Biaxial strain in the (0001) plane required for a target mean nearest-neighbour distance in HfSiC2 (R3m)

For HfSiC2 (R3m), the biaxial strain in the (0001) plane that gives a mean nearest-neighbour distance of 1.9778 Å within 0.0010 Å is determined with rev-vdW-DF2, using CP2K 2026.2. Runs are possible only at the following settings: -2, -1, 0, +1 and +2 %.

The initial calculation is performed at 0 % and yields 1.9721 Å. Because stretching a crystal usually moves its atoms apart, and the value so far is too low, the search was moved to +1 %. A value of 1.9781 Å was found. The tolerance is met, and the search is concluded after two runs. Interpolated between the calculated points, the setting for exactly 1.9778 Å is about +0.95 %.